Our goal here is an effective electron mass of 0.452 mₑ for WS2 (R3m), within 0.005 mₑ. We vary the biaxial strain in the (0001) plane and calculate each setting with PBE+D3(BJ) in GPAW 26.7.0. The runs are limited to -3.6, -2.4, -1.2 and 0 %, and nothing in between.

We begin with 0 %, which gives 0.526 mₑ. Starting at an end of the range, we get a value that is too high. That leaves one direction to search in. −2.4 % comes next and gives 0.452 mₑ. Close enough: the result sits within the tolerance, so the search ends here.